**Which of the crystals that contain arsenic meets a target elastic constant C33**

Among 13 crystals that contain arsenic, one with an elastic constant C33 of 128 GPa, within 5 GPa, is sought. Each candidate gets a separate PET-OMat-S calculation in UPET.

The mean nearest-neighbour distance of every candidate is known from earlier calculations:

```
candidate	mean nearest-neighbour distance (Å)
LiAsSe2 (R-3m)	2.74
Ga3In4AsP6 (R3m)	2.48
SrMnBiAs (I4/mmm)	2.93
NiAgAsI (R3m)	2.59
Ga3InBAs5 (R3m)	2.39
Ga3As2N (P3m1)	2.23
Al3AsSe3 (R3m)	2.59
Al2Ga3SbAs4 (R3m)	2.50
Be2GeSnAs4 (I-4)	2.34
BaNiCuAs2 (I-4m2)	2.62
Al3Ga2As2P3 (R3m)	2.41
K4CdAs2 (R-3m)	3.03
Al5In2Sb2As5 (R3m)	2.53
```

Within crystals that contain arsenic, earlier results indicate that the elastic constant C33 is mostly lower where the mean nearest-neighbour distance is larger. This guides which candidate comes next. The first candidate is SrMnBiAs, with an elastic constant C33 of 23 GPa. Below the target. Next is Al3Ga2As2P3, whose mean nearest-neighbour distance is smaller at 2.41 Å, giving 149 GPa. The last two results, joined by a straight line, place the target at a mean nearest-neighbour distance of about 2.50 Å. Al2Ga3SbAs4, at 2.50 Å, is nearest and gives 122 GPa. A linear estimate gives a mean nearest-neighbour distance of about 2.48 Å for the target. Among those left, Ga3In4AsP6 with 2.48 Å is closest, and its value is 130 GPa. This is the crystal the search was looking for.